We sought the pressure at which the density of AlInAsP (Pmm2) reaches 4.278 g/cm³ to within 0.006 g/cm³, using WC calculations in SIESTA. Runs are available at 0, 0.5, 1 and 1.5 GPa and at no other settings.

An initial calculation at 1 GPa returned 4.294 g/cm³.

The next setting, 0.5 GPa, was selected on physical grounds: the value so far was too high, and pressure raises the density. This run gave 4.265 g/cm³.

No setting met the tolerance. The target of 4.278 g/cm³ lies between the results for 0.5 GPa and 1 GPa, which are neighbouring settings, but neither result is close enough. The nearer of the two is 0.5 GPa, with 4.265 g/cm³, and linear interpolation between them places the target at about 0.72 GPa.